## Finding a crystal with a chosen mean nearest-neighbour distance among crystals that contain titanium

This section searches 12 crystals that contain titanium for a mean nearest-neighbour distance of 2.1816 Å, with a tolerance of 0.0300 Å. The mean nearest-neighbour distance is calculated for each candidate in turn, with AM05 in VASP 6.6.1.

The mean atomic mass of each candidate is already known and is listed below:

| candidate | mean atomic mass (u) |
|---|---|
| TiN (Cm) | 30.94 |
| HfTi3O8 (C2/m) | 37.51 |
| CaTi2PbO6 (I-42m) | 43.90 |
| TiTaMo (P3m1) | 108.26 |
| TiPd (Pmma) | 77.14 |
| TiPd4Ge (P-6m2) | 91.03 |
| Ba2TiNbO6 (P4/mmm) | 51.14 |
| TiMoCN (R3m) | 42.46 |
| TiNbSi4 (I4/mmm) | 42.19 |
| Ti2AsC (R-3m) | 45.67 |
| TiCr3N4 (Pm-3m) | 32.49 |
| Ti2MoSiC2 (P-6m2) | 40.63 |

The choice is guided by a trend seen in earlier results for crystals that contain titanium: those with a higher mean atomic mass mostly show a larger mean nearest-neighbour distance.

1. For the first candidate, TiN, the result is 2.0208 Å.
2. The result is below the target. The next candidate, Ti2AsC, has a higher mean atomic mass of 45.67 u and gives 2.2639 Å.
3. A linear estimate places the target at a mean atomic mass of about 40.68 u. The nearest candidate still available is Ti2MoSiC2, with 40.63 u, and its result is 2.1872 Å.

That matches the target of 2.1816 Å, and the search stops with this crystal.